From a set of 8 crystals of space group P3m1 that contain arsenic, a crystal with an elastic constant C33 of 102 GPa, allowing a deviation of 4 GPa, is to be found. Each candidate is calculated individually in SevenNet at the SevenNet-0 level. The volume per atom of each candidate, known from earlier calculations, is listed below.

| candidate | volume per atom (Å³) |
|---|---|
| EuZn2AsP | 21.0 |
| GaInBAs3 | 21.8 |
| AlInSbAs | 29.9 |
| Cd2AsCl | 31.2 |
| Cd2AsI | 36.3 |
| CoPtAsI | 19.6 |
| Al2GaSb2As | 27.8 |
| Cd2AsBr | 33.4 |

In earlier results for crystals of space group P3m1 that contain arsenic, the elastic constant C33 is mostly lower when the volume per atom is larger. The selection of candidates is based on this. The first candidate is Cd2AsI, for which an elastic constant C33 of 18 GPa is obtained. This result is below the target, so a crystal with a smaller volume per atom is taken next: AlInSbAs, whose volume per atom is 29.9 Å³. It gives 86 GPa. From the last two results, a linear estimate points to a volume per atom of roughly 28.4 Å³. Among those left, Al2GaSb2As is closest with 27.8 Å³. It returns 88 GPa. The last result falls short of the target. A candidate with a smaller volume per atom is therefore calculated: GaInBAs3 (21.8 Å³), which yields 120 GPa. The search was ended at this stage. According to the guiding rule and the values computed so far, a volume per atom between 21.8 Å³ and 27.8 Å³ would be required. None of the untried candidates has a volume per atom in that range. The closest value, 88 GPa, was obtained for Al2GaSb2As.